We now seek, among 9 films that contain tin, a crystal with an ionisation energy of 5.422 eV, allowing 0.040 eV. The ionisation energy is obtained with PBE in VASP 6.6.1 for one candidate after another. The geometry of each crystal comes from an earlier relaxation with LDA, which is a different method from the one used here.

Earlier calculations give the band gap of every candidate. These values are collected in the following table.

| candidate | crystal structure | film | band gap (eV) |
|---|---|---|---|
| SnPb2TeSe2(110) | I4/mmm | 9.2 Å | 0.3 |
| MgSnN2(11-20) | R3m | 10.1 Å | 0.2 |
| SnSiO4(010) | Cmmm | 15.9 Å | 1.7 |
| Si2Ge3Sn(11-20) | P3m1 | 8.0 Å, H-capped | 1.2 |
| MgSnTeS(11-20) | R3m | 10.1 Å | 0.6 |
| SiGe2Sn(11-20) | P3m1 | 4.1 Å, H-capped | 2.6 |
| Ge2SnTe2Se(11-20) | P3m1 | 4.1 Å | 0.6 |
| MgSnSeS(11-20) | R3m | 3.9 Å | 2.3 |
| Sn2AsI(11-20) | R-3m | 4.2 Å | 0.8 |

The choice is guided by what earlier results show for films that contain tin: a larger band gap usually comes with a higher ionisation energy.

First we calculate Si2Ge3Sn(11-20), which gives 4.495 eV. The result lies below the target. We therefore turn to a crystal with a larger band gap, namely MgSnSeS(11-20) (2.3 eV), and obtain 5.167 eV. Too low. Following the rule of thumb, we choose SiGe2Sn(11-20), whose band gap of 2.6 eV is larger, and find 5.424 eV. The result meets the target of 5.422 eV within the tolerance, and this crystal is the one sought.